**Locating the biaxial strain in the (0001) plane that yields the required mean nearest-neighbour distance in HfMoN2 (P-6m2)**

The mean nearest-neighbour distance of HfMoN2 (P-6m2) is calculated at several values of biaxial strain in the (0001) plane with PBE in GPAW, until it reaches 2.2122 Å to within 0.0020 Å. The settings open to calculation are limited to -2, -1, 0, +1 and +2 %.

The initial calculation, at 0 %, returns 2.2020 Å. At this stage the result is too low. It is known that stretching a crystal usually moves its atoms apart, so the search moved to +2 %, which gave 2.2208 Å. A linear estimate from the last two runs puts the target at roughly +1.1 %. The closest setting available is +1 %, and it gives 2.2113 Å. This lies within the tolerance, so the search ends here.

All runs described above are listed below in the order in which they were carried out.

| strain (%) | mean nearest-neighbour distance (Å) |
|---|---|
| 0 | 2.2020 |
| 2 | 2.2208 |
| 1 | 2.2113 |